# Finding the thickness of a film with (110) faces that gives Cu (fcc) a chosen mean nearest-neighbour distance

For Cu (fcc), the mean nearest-neighbour distance should reach 2.443 Å, within 0.004 Å. The thickness of a film with (110) faces needed is found with MEAM in LAMMPS. Calculations are available only at 3.9, 9, 14.2 and 19.3 Å.

The first result, at 14.2 Å, is 2.506 Å. The result lies above the target, and one run cannot tell which way to move. Trying 9 Å gives 2.485 Å. The last step went the right way but not far enough, so the next run is at 3.9 Å. It gives 2.442 Å. At 3.9 Å, with 2.442 Å, the target of 2.443 Å is met after three runs.

The complete set of runs, in chronological order, is given in the table.

| thickness (Å) | mean nearest-neighbour distance (Å) |
|---|---|
| 14.2 | 2.506 |
| 9 | 2.485 |
| 3.9 | 2.442 |